This search looks for the share of Si replaced by Sn that brings the density of Si3GeO8 (Pmmm) to 6.2 g/cm³ within 0.1 g/cm³, using LAMMPS with rigid-ion Morse. You can choose from 0, 33.3, 66.7 and 100 %. Other settings cannot be run.

Our first setting is 33.3 %, which gives 5.5 g/cm³.

Too low so far. A second run at 0 % will show which direction to take, and it gives 4.6 g/cm³.

Going by a straight line through the two latest results, the target should be at roughly 59 %. So we take 66.7 %, the nearest available, and obtain 6.2 g/cm³.

That is close enough to 6.2 g/cm³, and the search ends after three runs.